## Screening crystals that contain sulfur by density

In this exercise, the density of 11 crystals that contain sulfur is calculated one at a time with PET-MAD-S 1.6 in UPET until one comes within 0.1 g/cm³ of 5.7 g/cm³.

The following table gives the mean atomic mass, which is known in advance for all candidates:

| candidate | mean atomic mass (u) |
|---|---|
| PdPbS2 (Imma) | 94 |
| BaSrCu2S2F2 (P4mm) | 57 |
| Pb6TeS5 (P2/m) | 128 |
| Hg2SeS (R-3m) | 128 |
| Mg3Zn6Cd3Se4S8 (Cm) | 57 |
| Na2In2GeS6 (Cc) | 49 |
| HfTiMo2S8 (C2/m) | 56 |
| Cd2HgS3 (P3m1) | 87 |
| Cd3Se2S (Cm) | 88 |
| Ga4Tl4TeSe6S (Amm2) | 108 |
| AgPbAsS3 (P2_1/c) | 81 |

Among crystals that contain sulfur, earlier results show that a higher mean atomic mass mostly goes with a higher density. We use this to choose the next candidate. The search begins with Hg2SeS, whose density is 9.4 g/cm³. Too high. A lower mean atomic mass is needed, so BaSrCu2S2F2 (57 u) is next, giving 5.3 g/cm³. The result is too low, so the search moves to a higher mean atomic mass. For AgPbAsS3, with 81 u, the value is 5.6 g/cm³. Since the result lies within the tolerance, the search is over and this crystal is the one sought.